Calculations with SevenNet, using SevenNet-0, are employed to determine the strain along [100] under uniaxial stress at which the density of HfVO4 (Cmmm) equals 7.001 g/cm³ to within 0.004 g/cm³. Calculations are, however, available only at -0.8, 0, +0.8 and +1.6 %, so the answer must be drawn from these settings alone.

A first calculation at -0.8 % produces 7.060 g/cm³.

It is known that stretching a crystal usually lowers its density. As the result obtained so far is too high, the search moves accordingly to 0 %, where the value is 7.032 g/cm³.

On a linear estimate, the target should be met at approximately +0.89 %. The closest setting on offer is +0.8 %, and there the result is 7.003 g/cm³.

As this is within the tolerance of the target, the search is complete, having required three runs in all.

All the runs discussed in this section are collected below, in order of execution.

```
strain (%)  density (g/cm³)
-0.8                  7.060
0                     7.032
0.8                   7.003
```